Finding the share of W replaced by Mo that gives W3Si5Ge (Cm) a chosen lattice parameter b

For W3Si5Ge (Cm), the share of W replaced by Mo is varied until the lattice parameter b reaches 3.221 Å within 0.001 Å, with each run calculated by PBEsol in VASP 6.6.1. The choice is limited to 0, 33.3, 66.7 and 100 %, because runs were possible only at these settings.

At 100 %, the first calculation gives 3.209 Å.

With the first run at the limit of the range and its value too low, only the settings on the far side were left to try. 66.7 % came next and gave 3.214 Å.

A linear estimate from the last two runs puts the target at about 20 %, so the next run is at 33.3 %, the nearest setting available. It gives 3.217 Å.

The last step went the right way but not far enough, so the next run is at 0 %, further on. It gives 3.221 Å.

The difference from the target is within the tolerance, and the search was complete after four runs.

The complete set of runs, in the order in which they were made, is shown in the table below.

| share replaced (%) | b (Å) |
|---|---|
| 100 | 3.209 |
| 66.7 | 3.214 |
| 33.3 | 3.217 |
| 0 | 3.221 |